## Among crystals of space group P6/mmm, one crystal with the wanted Fermi velocity

Among 10 crystals of space group P6/mmm, the search is for a crystal with a Fermi velocity of 6.344 ×10⁵ m/s, allowing 0.100 ×10⁵ m/s. Each candidate's Fermi velocity is computed in turn with PBE+rVV10L in VASP 6.6.1. Earlier calculations provide the mean nearest-neighbour distance of each candidate, as listed below.

| candidate | mean nearest-neighbour distance (Å) |
|---|---|
| YB2 | 2.1673 |
| NbB2 | 2.0090 |
| Ti | 2.6957 |
| MoB2 | 1.9681 |
| LuB2 | 2.1185 |
| LaGa2 | 2.7723 |
| YGa2 | 2.6753 |
| TaB2 | 2.0057 |
| NbSi2 | 2.5811 |
| SrGa2 | 2.8257 |

Previous results for crystals of space group P6/mmm reveal that the mean nearest-neighbour distance and the Fermi velocity tend to move in opposite directions, those with a larger mean nearest-neighbour distance mostly having a lower Fermi velocity. This helps to narrow the search.

1. Beginning with NbB2, the Fermi velocity is found to be 8.151 ×10⁵ m/s.
2. The result exceeds the target, and the search turns to a larger mean nearest-neighbour distance. The choice is NbSi2, at 2.5811 Å, which yields 7.580 ×10⁵ m/s.
3. The last result lies above the target, which points to a crystal with a larger mean nearest-neighbour distance. SrGa2, at 2.8257 Å, produces 5.204 ×10⁵ m/s.
4. Linear estimation gives a mean nearest-neighbour distance of about 2.7083 Å for the target. Among the candidates left, Ti lies nearest at 2.6957 Å, and its result is 2.165 ×10⁵ m/s.
5. Contrary to expectation, Ti lies further from the target. The mean nearest-neighbour distance alone does not decide the outcome, and the search goes on. With the value below the target, YGa2 is chosen for its smaller mean nearest-neighbour distance of 2.6753 Å. Its result is 6.341 ×10⁵ m/s.

The search is complete: YGa2 gives 6.341 ×10⁵ m/s, close enough to 6.344 ×10⁵ m/s. In total, five runs were needed.